Which biaxial strain in the (100) plane gives Nb2AsP (Imm2) a mean nearest-neighbour distance of 2.5597 Å? A result within 0.0010 Å counts as a hit. Runs are made with MACE-MPA-0 in MACE 0.3.16. Settings in between cannot be run. The allowed settings are -1, 0, +1 and +2 %.

We start at -1 %. The result is 2.5431 Å. The last result was too low. The next step follows from the fact that stretching a crystal usually moves its atoms apart. We therefore try +1 %. The run gives 2.5559 Å. Draw a straight line through the last two results. It meets the target near +1.6 %. The closest setting we can use is +2 %, which gives 2.5626 Å. The settings +1 % and +2 % sit next to each other, and 2.5597 Å lies between their results. The tolerance is not met by either. The nearest result is 2.5626 Å, from +2 %. A straight line through both results crosses 2.5597 Å at about +1.6 %.